Finding the share of N replaced by P that gives NaNO2 (Imm2) a chosen lattice parameter b

The target is a lattice parameter b of 5.706 Å for NaNO2 (Imm2), with a tolerance of 0.020 Å. Runs with PBEsol in VASP 6.6.1 are made at different values of the share of N replaced by P until it is met. The accessible settings are limited to 0, 33.3, 66.7 and 100 %.

A first run at 100 % gives 5.805 Å. The opening run, at an outermost setting, returned a value above the target. All remaining candidates lie on one side of it. The search continues with 66.7 %, which gives 5.702 Å. The target of 5.706 Å is thus met within the tolerance. The search ends after two runs.